Target: an in-plane stress of -3.19 GPa for Si5GeSnC5 (Pm), within 0.60 GPa. I vary the biaxial strain in the (001) plane and calculate with PBEsol, using VASP 6.6.1. I can only run the calculation at -2, -1, +1 and +2 %.

I start at +1 %. It gives 3.37 GPa.

The value so far is too high. Since more stretching needs more tensile stress, I moved to -1 %, which gave -3.25 GPa. This result is within the tolerance, so no further runs are needed.